Setting the volume per atom of MgO (rock salt) by variation of strain along [111] under uniaxial stress

The aim is to find the strain along [111] under uniaxial stress that brings the volume per atom of MgO (rock salt) to 9.380 Å³, within a tolerance of 0.010 Å³. The calculations are carried out with PET-MAD-S 1.6 in UPET 0.3.1. Only the settings 0, +1, +2 and +3 % were available for the calculations.

Starting at 0 %, the calculation yielded 9.277 Å³. Given that stretching a crystal usually gives it more volume, a value that is too low indicates on which side the next setting should lie. Accordingly, +1 % was chosen and gave 9.347 Å³. The direction was correct but the step too small. Continuing to +2 % gave 9.418 Å³. The target of 9.380 Å³ is bracketed by the results for +1 % and +2 %, which are neighbours among the available settings. Both miss the tolerance, so no setting is accepted. The result for +1 % is the closest, at 9.347 Å³. By linear interpolation the target would be reached at about +1.5 %.